Selecting among crystals that contain germanium by band gap

Which of the 11 crystals that contain germanium has a band gap of 4.72 eV? A result within 0.20 eV is accepted, and the band gap is obtained for each candidate separately from G0W0@PBE calculations in VASP. Before the values were computed, the structures were relaxed with r2SCAN+rVV10.

The mean atomic mass of each candidate is already known and is listed below.

```
candidate	structure	mean atomic mass (u)
Ge2Bi2Te5	P-3m1	133.5
Ge2OF2	C2/m	39.9
GeS	Pnma	52.3
Ge4TeSe2S	Pm	76.0
GeSn3Se4	Pm	93.1
Ge4Te2SeS	Pm	82.1
GeF2	P2_12_12_1	36.9
Ge3PbSe4	Pm	92.6
GeICl	Pnma	78.3
Ge4TeSe3	Pm	81.9
Ge2Sn2Te2SeS	Pm	93.6
```

For crystals that contain germanium, earlier results indicate that the band gap is mostly smaller where the mean atomic mass is higher. This trend is used in choosing the next candidate.

The search is begun with GeICl, for which 3.56 eV is obtained. As the result is too low, GeS is taken next, its mean atomic mass of 52.3 u being lower. The calculation gives 1.48 eV. For GeS, the value departs from the target instead of approaching it, which shows that the mean atomic mass is not the only factor. The search goes on. A value below the target calls for a crystal with a lower mean atomic mass. The choice falls on GeF2 (36.9 u), which yields 6.18 eV. If the last two results are joined by a straight line, the target corresponds to a mean atomic mass of roughly 41.7 u. Among those not yet calculated, Ge2OF2 (39.9 u) is nearest, and the result is 4.69 eV. The search is concluded here, as this crystal gives the required value.